The aim is to find the biaxial strain in the (001) plane at which TiSiGeO6 (P2) has a mean nearest-neighbour distance of 1.6786 Å to within 0.0004 Å, using PBEsol in VASP. We can carry out calculations at -3, -2, -1 and 0 %, and at no other settings.

Starting at 0 %, we obtain 1.6819 Å. Stretching a crystal usually moves its atoms apart, as is well established. With the value too high, the search moves to -2 % and obtains 1.6761 Å.

A straight line through the last two runs reaches the target at about -1.1 %. The nearest available setting is -1 %, which gives 1.6788 Å. That meets the tolerance, and the search finishes after three runs.